Going through crystals of two elements to match a Debye temperature

Which of 16 crystals of two elements has a Debye temperature of 276.8 K, within 30.0 K? To find out, we run PBEsol calculations in VASP 6.6.1, one candidate per run.

From earlier calculations we already know the volume per atom of each candidate:

```
candidate    structure  volume per atom (Å³)
FeNi3       Cu3Au type                 10.60
NiRu5            P-6m2                 12.93
HfCo2      cubic Laves                 12.87
LiI          rock salt                 25.70
TiSi              Cmmm                 14.11
ScC2            P6/mmm                  8.21
AlAs          wurtzite                 22.91
LaSi              Pnma                 24.76
TiB               Pnma                 10.40
FeNi            P4/mmm                 10.75
HgPd            P4/mmm                 17.06
TaN           wurtzite                 12.80
MoN           wurtzite                 11.56
VAl               Cmmm                 13.85
BeO           wurtzite                  6.89
Hf2Cu           I4/mmm                 18.01
```

Going by earlier results for crystals of two elements, those whose volume per atom is larger mostly have a Debye temperature that is lower. That steers the next pick. Our first calculation is for HfCo2, which comes to 401.5 K. The result exceeds the target, and the search turns to a larger volume per atom. The choice is TiSi, at 14.11 Å³, which yields 505.3 K. That didn't go as expected. With TiSi we landed further from the target, so clearly the volume per atom isn't all that matters. To lower the result, Hf2Cu is chosen for its larger volume per atom of 18.01 Å³. It gives 275.1 K. That matches 276.8 K, so the search ends here after three runs.